## Finding the pressure that gives Al2GaInN4 (P4/mmm) a chosen volume per atom

At what pressure does the volume per atom of Al2GaInN4 (P4/mmm) reach 9.756 Å³, to within 0.020 Å³? We answer this with calculations using PBEsol in VASP. We can carry out runs at 0, 2, 4 and 8 GPa and at no other settings.

We begin at 0 GPa and obtain 9.856 Å³.

So far the value is too high. Physics gives a clear hint here: pressure lowers the volume per atom. Following that hint, we move to 4 GPa and obtain 9.686 Å³.

A linear estimate from the last two runs puts the target near 2.4 GPa. The nearest setting we can use is 2 GPa, and it gives 9.769 Å³.

This meets the tolerance, and no further runs are needed.